The question was what biaxial strain in the (0001) plane brings the mean nearest-neighbour distance of ScGa2InO6 (R3) to 1.9460 Å, give or take 0.0010 Å. I searched for the answer with r2SCAN in the unnamed code. I can't choose the setting freely. The runs can be done at -3, -2, -1 and 0 % and at no other values.

Starting at 0 %, I got a value of 1.9731 Å. The last result was too high, and since stretching a crystal usually moves its atoms apart, -1 % was the sensible next setting. That run gave 1.9634 Å. A straight line through the last two runs reaches the target at about -2.8 %. The nearest setting I could use was -3 %, and it gave 1.9457 Å. Close enough to the target, so I stopped here.